Goal: among 8 crystals of space group P-4m2 that contain nitrogen, find one whose density is 6.77 g/cm³ within 0.10 g/cm³. Method: LDA calculations in ABINIT, one candidate after another. The table below lists the mean atomic mass of each candidate, which is already known.

```
candidate,mean atomic mass (u)
In2AsN,80
GaInN2,53
GaIn3N4,59
AlBN2,16
YGaN2,47
ScAlN2,25
InAlN2,42
GaAlN2,31
```

The choice is guided by earlier results for crystals of space group P-4m2 that contain nitrogen. In these, the crystals with a higher mean atomic mass mostly also have a higher density.

1. First, AlBN2 is calculated. The result is a density of 3.48 g/cm³.
2. The result is below the target. The next choice is a crystal with a higher mean atomic mass: GaIn3N4, at 59 u. It gives 7.00 g/cm³.
3. From the last two results, a straight line points to a mean atomic mass near 56 u. GaInN2 is nearest among those left, with 53 u, and gives 6.83 g/cm³.

The value is within the tolerance. This crystal is therefore the one sought, and the search ends after three runs.